Matching a wanted mean nearest-neighbour distance for AlFe3H (Pm-3m) by adjusting the strain along [110] under uniaxial stress

Find the strain along [110] under uniaxial stress for which the mean nearest-neighbour distance of AlFe3H (Pm-3m) is 1.961 Å, to within 0.001 Å. The mean nearest-neighbour distance comes from MACE-MPA-0 calculations in MACE. The available settings are -2.4, -1.6, -0.8 and 0 %. There are no runs at any other setting.

First run, at -1.6 %: 1.968 Å. We know that stretching a crystal usually moves its atoms apart. With the current value too high, that points to -2.4 %, and the run there gives 1.961 Å. Inside the tolerance. The search finishes after two runs.